The question is at what pressure the density of In2Ag9Au (Cmmm) equals 11.0 g/cm³, give or take 0.1 g/cm³. Each run is an r2SCAN calculation in VASP. The choice is limited to 0, 3, 6 and 12 GPa. Settings in between can't be run.

Run one is at 12 GPa and yields 11.8 g/cm³. So far the result is too high. We know that pressure raises the density. That points to 6 GPa, which gives 11.3 g/cm³. Drawing a straight line through the last two results gives roughly 2.4 GPa. The nearest setting we can use is 3 GPa, and it gives 11.0 g/cm³. Good enough. The search is finished.